# Adjusting the pressure to obtain the required band gap in PbSb2O6 (P-31m)

The question addressed here is which pressure gives PbSb2O6 (P-31m) a band gap of 1.81 eV, to within 0.01 eV. Runs are carried out with PBE in PySCF 2.15.1. The set of permitted settings is limited to 0, 1.5, 3, 4.5 and 6 GPa, and any run must use one of these.

At 0 GPa, the starting point, the result is 1.86 eV.
Next is 3 GPa, which gives 1.81 eV. It was chosen because the first run, at an extreme of the range, gave a value above the target, so only one side of the range was left to search.
This falls within tolerance, so the search is complete after two runs.